### Which of the films that contain silicon has the wanted ionisation energy?

The aim is to find, among 12 films that contain silicon, a crystal whose ionisation energy is 5.060 eV within 0.080 eV. We calculate one candidate after another, using PBEsol in VASP 6.6.1. The geometries were not relaxed in this step, but earlier with PBE. The table below gives the band gap for each candidate, as obtained in earlier calculations.

| candidate | crystal structure | film | band gap (eV) |
|---|---|---|---|
| Si3Ge(11-20) | P3m1 | 11.7 Å, H-capped | 1.05 |
| SiGe(11-20) | P-3m1 | 5.9 Å, H-capped | 1.86 |
| SiGeSn2(11-20) | P3m1 | 8.6 Å, H-capped | 0.87 |
| HfSiO4(110) | F-43m | 8.7 Å | 0.78 |
| CaAl2SiPb(11-20) | P3m1 | 4.3 Å | 0.74 |
| TiSiO4(100) | Cmmm | 6.3 Å | 3.03 |
| Si2GeC(11-20) | R3m | 3.4 Å | 0.58 |
| Si2P2O(010) | Cmc2_1 | 12.7 Å | 0.98 |
| MgSiP2(010) | Pna2_1 | 4.0 Å | 1.66 |
| SnGeSiC(11-20) | R3m | 7.5 Å | 0.16 |
| Si2N2O(010) | Cmc2_1 | 8.3 Å | 2.87 |
| SiGe5(11-20) | P3m1 | 6.0 Å, H-capped | 1.21 |

Previous results for films that contain silicon point to a simple trend, in which those with a larger band gap mostly also have a higher ionisation energy. The choice of candidates follows this trend.

For the first candidate, TiSiO4(100), the calculation gives 7.802 eV. To bring the result down, we choose CaAl2SiPb(11-20), whose band gap is smaller at 0.74 eV. The calculation gives 4.306 eV. A straight line through the last two results puts the target at a band gap of about 1.23 eV. Of the candidates left, SiGe5(11-20) comes nearest (1.21 eV), and it gives 4.636 eV. Going by a linear estimate through the last two results, the target lies at a band gap near 1.81 eV. Among the remaining crystals, SiGe(11-20) is closest with 1.86 eV, and it gives 5.052 eV. So SiGe(11-20) is the crystal we were looking for, with 5.052 eV, found after four runs.